Target: a mean nearest-neighbour distance of 2.1528 Å, within 0.0200 Å, among 16 crystals of space group R3 that contain oxygen. Each candidate is calculated in turn with SevenNet-0 in SevenNet 0.13.0.

Known values of mean atomic mass for all candidates are given in the following table.

\begin{tabular}{lr}
\hline
candidate & mean atomic mass (u) \\
\hline
Sc2RuBiO6 & 49.60 \\
GaHgSn2O6 & 60.37 \\
FeRuBi2O6 & 67.09 \\
TaNbH2O6 & 37.19 \\
Na2TaNbO6 & 41.58 \\
LaY2AlO6 & 43.97 \\
KNaBi2O6 & 57.60 \\
Lu2AlGaO6 & 54.26 \\
ScTiAl2O6 & 24.28 \\
MgCdSiGeO6 & 33.34 \\
MgHfZnSnO6 & 48.29 \\
Y3ScO6 & 40.77 \\
YScIn2O6 & 45.95 \\
Mg2HfSiO6 & 35.12 \\
GaBi3O6 & 79.27 \\
NaNb2HO6 & 30.58 \\
\hline
\end{tabular}

Guided by earlier results for crystals of space group R3 that contain oxygen, where a higher mean atomic mass mostly came with a larger mean nearest-neighbour distance, the search picks candidates accordingly.

Run 1: FeRuBi2O6, with 2.1038 Å.

With the result too low, the search moves to GaBi3O6, whose mean atomic mass is 79.27 u, a higher value. It yields 2.1371 Å.

This is the crystal the search was looking for, so it ends here.